The question is which biaxial strain in the (0001) plane gives CoCuAgPd (P3m1) a volume per atom of 15.886 Å³, to within 0.020 Å³. I answered it with SevenNet-l3i5 calculations in SevenNet. Runs are only available at 0, +0.8, +1.6 and +2.4 %.

At 0 % the result is 15.600 Å³.

The value is too low, and since stretching a crystal usually gives it more volume, the next run uses +1.6 %. It gives 15.877 Å³. This hits the target: 15.877 Å³ at +1.6 %, after two runs in total.